## Tuning the density of Ge (P6_3/mmc) by biaxial strain in the (10-10) plane

For Ge (P6_3/mmc), the question is which biaxial strain in the (10-10) plane gives a density of 5.04 g/cm³ within 0.01 g/cm³. Each run is a Tersoff calculation in LAMMPS. The entries for this crystal cover 0, +1.2, +2.4 and +3.6 % and no other settings.

The search begins at +2.4 % with a result of 5.14 g/cm³.

The current result is too high, and stretching a crystal usually lowers its density. The search therefore moves to +3.6 %. This gives 5.05 g/cm³.

This value is close enough to 5.04 g/cm³, so no further runs are needed. Total: two runs.